### Picking a crystal by gap between filled and empty levels from among selenium-doped crystals

Which of these 14 selenium-doped crystals has a gap between filled and empty levels of 0.747 eV? We accept anything within 0.030 eV and check candidates one by one with PBE+D3(BJ) calculations in the unnamed code.

From earlier calculations, we already know the change in volume per atom of each candidate:

```
candidate   crystal structure                                                                defect  change in volume (%)
HfTiCl8                    P2                                            Se-doped, cell of 30 atoms                  0.14
Bi4Te3                   R-3m                                            Se-doped, cell of 28 atoms                 -0.89
Mo4Te3S5                 P3m1                                            Se-doped, cell of 48 atoms                  0.43
WMo3S8                   Pmm2                                            Se-doped, cell of 24 atoms                  0.94
ZrPCl                    P3m1  Se-doped, +2.4% biaxial strain in the (0001) plane, cell of 27 atoms                 -1.35
CaMgCl4                  C2/m                                            Se-doped, cell of 36 atoms                  0.59
ZrHfBr8                    P2                                            Se-doped, cell of 40 atoms                 -0.11
BiI                      C2/m                                            Se-doped, cell of 24 atoms                 -2.39
VBrCl                      Cm                                            Se-doped, cell of 36 atoms                 -0.62
BiSb3Te4S2                R3m                                            Se-doped, cell of 30 atoms                  0.68
WS2                       R3m                                            Se-doped, cell of 36 atoms                  0.65
W3MoS8                   Pmm2                                            Se-doped, cell of 24 atoms                  0.93
ScCl3                     R-3  Se-doped, +1.5% biaxial strain in the (0001) plane, cell of 32 atoms                  0.14
SbI3Cl8                   P-1                                            Se-doped, cell of 36 atoms                  0.24
```

Earlier results for selenium-doped crystals show that those with a larger change in volume per atom mostly have a larger gap between filled and empty levels, and we use this to guide the choice. We begin with Se-doped CaMgCl4. The calculation gives 0.580 eV. This is below the target. The next crystal is Se-doped WMo3S8, whose change in volume per atom of 0.94 % is larger. It gives 0.768 eV. That matches the target of 0.747 eV, and we can stop after two runs.